## Finding the strain along [100] under uniaxial stress that gives CoPtSi2 (Pmc2_1) a chosen density of states near the Fermi level

The question now is at which strain along [100] under uniaxial stress the density of states near the Fermi level of CoPtSi2 (Pmc2_1) reaches 0.262 states/eV per atom, to within 0.004 states/eV per atom. I answer it with PBE calculations in GPAW. Runs are possible at -2.4, -1.2, 0, +1.2 and +2.4 %, and at no other settings.

Starting at 0 %, I find 0.237 states/eV per atom. The value is too low. With only one run I cannot yet tell in which direction to move, so I make a second run at +1.2 %, which gives 0.213 states/eV per atom. Drawing a straight line through the last two results, I expect the target near −1.3 %. I take the closest available setting, −1.2 %, and get 0.260 states/eV per atom. With 0.260 states/eV per atom at −1.2 %, I have reached 0.262 states/eV per atom within the tolerance, after three runs in total.